# Finding the biaxial strain in the (100) plane that gives LaNdCo10 (Pmmm) a chosen volume per atom

In this search, the setting that changes is the biaxial strain in the (100) plane, and the goal is a volume per atom of 14.10 Å³ for LaNdCo10 (Pmmm), within 0.01 Å³. All runs use PBE in VASP. It helps to keep in mind that the calculations cover just -1.5, -1, -0.5 and 0 %, and nothing beyond these settings.

At -0.5 %, the starting point, the result is 14.18 Å³.

It is known that stretching a crystal usually gives it more volume. Because the result obtained so far is too high, the next run uses -1 %, and it yields 14.10 Å³.

The value now falls within the accepted range around the target, so the search is complete after two runs.